### Finding the wanted minimum direct gap among crystals of space group I-42d

The task is to find, among 10 crystals of space group I-42d, a crystal with a minimum direct gap of 0.75 eV, to within 0.10 eV. Each candidate is calculated separately with mBJ in VASP. All structures had been relaxed beforehand with PBEsol. The mean atomic mass of every candidate is already known and is listed below.

```
candidate  mean atomic mass (u)
AlCuTe2                    86.4
ZnGeAs2                    72.0
SiSe2                      62.0
CuInS2                     60.6
ZnSnAs2                    83.5
LiGaSe2                    58.7
ZnBeO2                     26.6
ZnSnSb2                   106.9
BeSnO2                     39.9
ZnSnP2                     61.5
```

Among crystals of space group I-42d, a higher mean atomic mass has mostly gone with a smaller minimum direct gap in earlier results. The search uses this to choose candidates. The first candidate is ZnGeAs2. Its minimum direct gap comes out as 1.12 eV. We need a lower value and therefore a higher mean atomic mass. The next candidate, ZnSnAs2 (83.5 u), yields 0.78 eV. The result matches the target of 0.75 eV, so this is the crystal sought. The search ends after two runs.